# The formation energy of crystals of three elements: a screening study

The task is to find, among 13 crystals of three elements, a crystal with a formation energy of −2.19 eV/atom, within 0.10 eV/atom. Candidates are calculated one at a time with MACE-MPA-0+D3(BJ) in MACE.

For each candidate, the volume per atom from previous calculations is given in the table below.

```
candidate	structure	volume per atom (Å³)
HfSiO4	I4_1/amd	10.85
LiGaO2	P4_12_12	11.38
ZrSiO4	P-4m2	10.35
GaIn3S4	P3m1	25.85
Hf2SnO6	C222	24.40
BiAsTe2	P3m1	29.74
In3AsP2	Cc	26.75
Zn3CdTe4	P-43m	30.17
Na2CO3	C2/m	11.62
Ga3In5Se8	P3m1	28.06
Zr3GeO8	P-4m2	11.24
ZnSnO2	P4/nmm	14.86
NaTlSe2	R-3m	24.64
```

The choice of candidates follows a trend seen in earlier results for crystals of three elements, where a larger volume per atom mostly goes with a higher formation energy. The search starts with BiAsTe2, which gives −0.10 eV/atom. With the result too high, the search turns to a smaller volume per atom. ZnSnO2, with 14.86 Å³, gives −1.35 eV/atom. This is above the target, so the next candidate has a smaller volume per atom: ZrSiO4, with a volume per atom of 10.35 Å³. It gives −2.77 eV/atom. Drawing a straight line through the two latest results gives a volume per atom of roughly 12.19 Å³. Among the candidates left, Na2CO3 (11.62 Å³) is closest and gives −1.95 eV/atom. From a straight line through the last two results, the target corresponds to a volume per atom of about 11.25 Å³. The nearest candidate left is Zr3GeO8, with 11.24 Å³. It gives −3.01 eV/atom. This is below the target, so the next candidate has a larger volume per atom: LiGaO2, with a volume per atom of 11.38 Å³. It gives −2.21 eV/atom. The search ends here, since this crystal meets the target within the tolerance.